This entry looks for a longitudinal speed of sound of 5.53 km/s, to within 0.06 km/s, among 10 crystals that contain ruthenium, calculating one candidate at a time with MACE-MPA-0 in MACE 0.3.16. Already available for every candidate is the mean atomic mass, listed here.

```
candidate	structure	mean atomic mass (u)
NbRuO4	Cmmm	43.0
CoRu2W	P4/mmm	111.2
Ru7Si4	P-6m2	74.5
Sr2FeRuO6	Fm-3m	42.8
Al6NiPt2Ru3	Cmmm	76.2
Ru3Sb	Pmmn	106.2
TaCo2Ru	P4/mmm	100.0
In3Ru2Pb	Pmna	125.6
TiTaCo5Ru	Pmm2	78.1
Ru8SiGe7	R3	84.1
```

Guiding the choice: in earlier results for crystals that contain ruthenium, those with a higher mean atomic mass mostly had a lower longitudinal speed of sound.

For In3Ru2Pb, the first candidate, the calculated longitudinal speed of sound is 3.90 km/s.

Too low. Next is Ru7Si4, which has a lower mean atomic mass (74.5 u), giving 6.03 km/s.

The two most recent results, joined by a straight line, point to a mean atomic mass of roughly 86.5 u. Ru8SiGe7, with 84.1 u, is the nearest remaining candidate, and its calculation gave 5.49 km/s.

Close enough to 5.53 km/s. This crystal is the one, found after three runs.